**Finding the biaxial strain in its plane that gives WMoS4 (single layer) a chosen effective electron mass**

Using PBE in SIESTA, we look for the biaxial strain in its plane that brings the effective electron mass of WMoS4 (single layer) to 0.48 mₑ, within 0.01 mₑ. Only the settings -1, -0.5, 0, +0.5 and +1 % are available for runs.

A first calculation at 0 % yields 0.42 mₑ. This is below the target. With only one point, the direction is not yet clear, so we try +1 % next, which gives 0.39 mₑ. The direction was wrong. A run on the other side, at -0.5 %, gives 0.44 mₑ. Right direction, not far enough: the next run goes on to -1 % and gives 0.48 mₑ. That is within the tolerance, and the search is complete.